It is to be determined at which share of Sb replaced by As a mean nearest-neighbour distance of 2.505 Å ± 0.010 Å is obtained for Al3InSb4 (P-43m). PBE calculations are run in VASP for this. No settings other than 0, 25, 50, 75 and 100 % are accessible for the runs.

First, 25 % is tried. This gives 2.621 Å. The result is too high, and the direction cannot be told from a single run. At 50 %, 2.587 Å is then found. The value moved toward the target without reaching it. Going further, to 100 %, gives 2.512 Å. This result is accepted, as it falls within the tolerance of the target. The search required three runs.

The runs described in this section are listed below in chronological order.

```
share replaced (%)  mean nearest-neighbour distance (Å)
25                                                2.621
50                                                2.587
100                                               2.512
```